### Finding the biaxial strain in the (001) plane that gives FeCoAs2 (Pmn2_1) a target in-plane stress

The question addressed here is what biaxial strain in the (001) plane gives FeCoAs2 (Pmn2_1) an in-plane stress of −4.2 GPa, to within 0.8 GPa. Each step is a calculation with PBEsol, carried out in VASP. The available settings are limited to -2.4, -1.2, +1.2 and +2.4 %.

The first run, at +1.2 %, gives 4.0 GPa. The current value is too high, and more stretching needs more tensile stress. The search therefore continued with −2.4 %, which produced −9.0 GPa. On a straight-line estimate the target falls at about −1.1 %, so the next run is at the nearest setting, −1.2 %. It gives −4.4 GPa. That lies close enough to −4.2 GPa, and the search stops after three runs.